## Picking a crystal with a given band gap from crystals that contain aluminium

Which of these 14 crystals that contain aluminium reaches a band gap of 2.737 eV (within 0.100 eV)? We check one candidate after another with revPBE+D3(BJ) calculations in Quantum ESPRESSO. Before these calculations, all structures were relaxed with PBE. The mean atomic mass is already known for every candidate, as listed below.

| candidate | structure | mean atomic mass (u) |
|---|---|---|
| Al3Sb2N | P3m1 | 56.41 |
| GaAlSb2 | R3m | 85.06 |
| Al3InAs2N2 | P3m1 | 46.70 |
| Al3InP4 | Amm2 | 39.96 |
| AlInSbP | P3m1 | 73.63 |
| Al2AsP | P2_13 | 39.96 |
| Li6AlIn5 | P3m1 | 53.56 |
| AlInCdO4 | R3m | 45.46 |
| AlGa3Au4O8 | P-3m1 | 72.00 |
| AlP | wurtzite | 28.98 |
| AlGa3Cu4O8 | P-3m1 | 38.65 |
| GaAlN2 | P-4m2 | 31.18 |
| AlGa6Sb2As5 | Cm | 75.96 |
| Al2O3 | R-3c | 20.39 |

In earlier results for crystals that contain aluminium, the crystals with a smaller band gap were mostly the ones with a higher mean atomic mass, so we use the mean atomic mass to guide the search.

First up is Li6AlIn5, with a band gap of 0.000 eV. The result is below the target, so we move to a lower mean atomic mass and try Al2O3, at 20.39 u. It gives 5.961 eV. A straight line through the last two results puts the target at a mean atomic mass of about 38.33 u. Of the candidates left, AlGa3Cu4O8 comes nearest (38.65 u), and it gives 0.968 eV. A linear estimate from the last two results points to a mean atomic mass of roughly 32.18 u. The closest remaining candidate is GaAlN2, at 31.18 u, which gives 2.736 eV. With 2.736 eV, GaAlN2 is within range of 2.737 eV. The search needed four runs.